Which of 12 crystals that contain phosphorus has an effective electron mass of 0.348 mₑ, within 0.020 mₑ? The effective electron mass was calculated for one candidate at a time with PBEsol in Quantum ESPRESSO. The band gap of each candidate is known from earlier calculations and is listed in the table below.

| candidate | structure | band gap (eV) |
|---|---|---|
| Al4P3N | P-43m | 0.44 |
| Al3Ga3Sb2As3P | P31m | 0.88 |
| Al2BSbP2 | P3m1 | 0.68 |
| Ga4InAs2P3 | Cm | 0.77 |
| Ga2AsP | P-4m2 | 1.04 |
| Al4SbAs2P | Amm2 | 0.64 |
| Ga3AsP2O12 | C2 | 3.72 |
| BaPS3 | P2_1/c | 3.03 |
| ZnAgPO4 | I-4 | 1.52 |
| RbBa2PCl2 | P-6m2 | 1.30 |
| Rb2BaMgP2O8 | P-3m1 | 5.22 |
| Sr3P2O8 | R-3m | 5.59 |

For crystals that contain phosphorus, earlier results indicate that the effective electron mass is mostly larger where the band gap is larger. The choice of candidates follows this tendency.

The first candidate is Ga3AsP2O12, whose effective electron mass comes out as 0.593 mₑ. The next candidate is ZnAgPO4, selected for its smaller band gap of 1.52 eV, since the previous value was too high. Its result is 0.433 mₑ. As the result exceeds the target, the search moves to a smaller band gap. The next candidate, Ga2AsP (1.04 eV), yields 0.071 mₑ. Linear estimate from the last two points: target at a band gap of about 1.41 eV. Closest remaining candidate: RbBa2PCl2, at 1.30 eV. Result: 0.347 mₑ. The result falls within the tolerance, so this crystal is the one that was looked for, and the search ends after four runs.